We searched 10 crystals that contain ruthenium for a density of states near the Fermi level of 0.45 states/eV per atom within 0.02 states/eV per atom, calculating one candidate at a time with PBE in Quantum ESPRESSO 7.5.

Earlier calculations give the mean nearest-neighbour distance of each candidate:

| candidate | structure | mean nearest-neighbour distance (Å) |
|---|---|---|
| Pt5RuSiGe2 | Pm | 2.440 |
| ZrNb2Ru2N5 | Imm2 | 2.160 |
| Sr2RuBiO6 | P4/mmm | 2.191 |
| PdPt2RuSi4 | Pm | 2.432 |
| La2TiRuO6 | P4/mmm | 2.117 |
| Ru3Si | Fm-3m | 2.608 |
| MnCo2RuPb2 | P-3m1 | 2.676 |
| ScRu3C | Pm-3m | 2.205 |
| Nb2RuN3 | P-3m1 | 2.172 |
| SrCaRu2O6 | Fm-3m | 2.134 |

Following earlier results for crystals that contain ruthenium, in which a larger mean nearest-neighbour distance mostly came with a higher density of states near the Fermi level, the choice is made accordingly.

The first candidate is Ru3Si, with a density of states near the Fermi level of 1.30 states/eV per atom. Above the target, hence La2TiRuO6 next, whose mean nearest-neighbour distance of 2.117 Å is smaller. Result: 0.25 states/eV per atom. The last two results, joined by a straight line, suggest a mean nearest-neighbour distance of roughly 2.211 Å. The remaining candidate nearest to it, ScRu3C at 2.205 Å, yields 0.68 states/eV per atom. From a straight line through the last two points, the mean nearest-neighbour distance should be near 2.158 Å. We choose ZrNb2Ru2N5, with 2.160 Å, and obtain 0.52 states/eV per atom. A linear estimate from the last two results points to a mean nearest-neighbour distance near 2.140 Å, so we take SrCaRu2O6 (2.134 Å), the nearest remaining, and get 0.45 states/eV per atom. The target, 0.45 states/eV per atom, is met within tolerance, so the search ends with this crystal after five runs.